What biaxial strain in the (0001) plane gives Si3Ge (R3m) the volume per atom we want?

We want the biaxial strain in the (0001) plane at which Si3Ge (R3m) has a volume per atom of 21.9 Å³, to within 0.1 Å³, and we find it with PBE calculations in the unnamed plane-wave code. Only -2, -1, 0, +1 and +2 % are available as settings for the runs.

At 0 %, the first calculation comes out at 21.2 Å³. The value so far is too low. Since stretching a crystal usually gives it more volume, the next setting to try is +2 %, which gives 21.9 Å³. That is within the tolerance, so the search ends here after two runs.